Using PET-OMat-S in UPET 0.3.1, I look for the share of Ta replaced by Nb at which Ta6CN2 (P-31m) reaches a Debye temperature of 458.4 K, within 5.0 K. I can run calculations only at the following settings: 0, 33.3, 66.7, 83.3 and 100 %.

Run one, at 33.3 %: 401.9 K. This is too low. A single run does not tell me the direction, so I add a run at 66.7 % and get 437.2 K. From a straight line through the last two points, the target lies at roughly 87 %. I use 83.3 % and get 458.6 K. It matches the target of 458.4 K within the tolerance. Search complete.